### Finding the pressure at which Sb4N3F3 (C2/m) has a desired mean nearest-neighbour distance

Using CP2K with LDA, we searched for the pressure that brought the mean nearest-neighbour distance of Sb4N3F3 (C2/m) to 2.179 Å, within a tolerance of 0.001 Å. Only the settings 0, 3, 6 and 12 GPa were available for the calculations.

We started at 0 GPa and obtained 2.188 Å. The value obtained so far was too high. Since pressure usually brings the atoms closer together, the search moved to 3 GPa, which gave 2.179 Å. This value fell within the tolerance, so the search was concluded after two runs.